We search 9 crystals that contain hafnium for a volume per atom of 23.05 Å³, within 0.50 Å³, calculating one candidate at a time with PBE in VASP.

The table below gives the mean atomic mass of each candidate, which is already known.

```
candidate  structure  mean atomic mass (u)
Hf3Ta2F       P6/mmm                   153
RbHfCl5       P4/mmm                    63
SmHfW          P-6m2                   171
HfAu3Sb        Pm-3m                   178
Hf2B3          Pm-3m                    78
Hf2SnTe2      I4/mmm                   146
Hf4Te          Fd-3m                   168
Hf3S5          P-6m2                    87
HfH8          I4/mmm                    21
```

Within crystals that contain hafnium, those with a higher mean atomic mass have in earlier results mostly shown a larger volume per atom, so the mean atomic mass serves as a guide when choosing among the candidates.

The search starts with Hf3S5, for which the result is 22.14 Å³. The value is too low. A higher mean atomic mass should help, so we take Hf3Ta2F, whose mean atomic mass is 153 u, and obtain 23.29 Å³. This crystal satisfies the target of 23.05 Å³, which ends the search.